A mean nearest-neighbour distance of 2.0936 Å, within 0.0020 Å, was sought for Sr6ZnRu2O12 (C2/m) by varying the pressure. All runs were performed with PBE in CP2K. Runs are restricted to the settings 0, 3, 6 and 9 GPa.

A first run was made at 3 GPa and gave 2.1088 Å. Because pressure usually brings the atoms closer together, a value that is too high indicates on which side the next setting should lie. Accordingly, 6 GPa was tried, with a result of 2.0945 Å. The target is thus reached at 6 GPa, with 2.0945 Å.